At which strain along [111] under uniaxial stress does the volume per atom of TaC (rock salt) reach 11.186 Å³, within 0.010 Å³? Calculations with r2SCAN in the unnamed plane-wave code are used to answer this question. Calculations are available only at the following settings: -1.5, 0, +1.5 and +3 %.

At 0 %, the starting point, the calculation returns 11.108 Å³. It is well established that stretching a crystal usually gives it more volume. As the current result was too low, the setting +3 % was the sensible next choice, and it returned 11.263 Å³.

A straight line through the last two runs reaches the target at about +1.5 %. The nearest available setting is +1.5 %, which gives 11.183 Å³. The result falls within the tolerance, which concludes the search.